At which pressure does HfPbO3 (cubic perovskite) reach a volume per atom of 13.2 Å³, within 0.1 Å³? We settle this with SevenNet-l3i5 calculations done in SevenNet 0.13.0. The setup allows runs at 0, 4, 8 and 16 GPa only, and nothing in between.

A first run at 4 GPa yields 14.0 Å³.

Our current value was too high. Physics helps here: pressure lowers the volume per atom. That fixes the side of the next setting, 16 GPa, and the run there gave 13.2 Å³. This lies close enough to the target value of 13.2 Å³, so no further runs are needed.